### Searching crystals that contain lanthanum for a target effective hole mass

The task: find one of 8 crystals that contain lanthanum whose effective hole mass is 0.709 mₑ, within 0.010 mₑ. We calculate candidates one by one with PBE in GPAW 26.7.0. The crystal structures come from an earlier relaxation with PBEsol.

Earlier calculations give the minimum direct gap of each candidate. The table lists them.

| candidate | minimum direct gap (eV) |
|---|---|
| LaYAl2O6 (R32) | 4.6 |
| La2YAl3O9 (Cmmm) | 3.5 |
| LaLuAl2O6 (Fm-3m) | 3.3 |
| LaScO3 (P3m1) | 3.8 |
| Li4LaNbN4 (P2/m) | 1.0 |
| LaYH6O6 (P-6) | 3.9 |
| LaScAl2O6 (Fm-3m) | 1.8 |
| LaYAl2O6 (Fm-3m) | 3.2 |

The choice follows a trend from earlier results for crystals that contain lanthanum: a larger minimum direct gap mostly comes with a larger effective hole mass. The first candidate is LaLuAl2O6. Its effective hole mass comes out as 0.790 mₑ. Too high. LaYAl2O6 (Fm-3m) has a smaller minimum direct gap, 3.2 eV. Its result is 0.800 mₑ. The result for LaYAl2O6 (Fm-3m) moves away from the target. This goes against the rule of thumb. So the minimum direct gap is not all that counts. The search goes on. We need a lower value, so we move to a smaller minimum direct gap. LaScAl2O6 has 1.8 eV and gives 0.715 mₑ. That matches the target of 0.709 mₑ, and we stop here after three runs.